# Ca2Mg2OF6 (Pmmn): solving for the biaxial strain in the (001) plane that yields a given volume per atom

Goal of this workflow: a volume per atom of 13.23 Å³ (within 0.04 Å³) for Ca2Mg2OF6 (Pmmn), reached by adjusting the biaxial strain in the (001) plane. Each run is a MACE-MPA-0 calculation in MACE 0.3.16. You can choose from -2, -1, 0, +1 and +2 %. Other settings cannot be run.

Our first setting is 0 %, which gives 13.03 Å³.

So far the value is too low, and stretching a crystal usually gives it more volume. That points to +1 % as the next setting, and it gives 13.22 Å³.

Since the value is within the tolerance, the workflow stops at this point.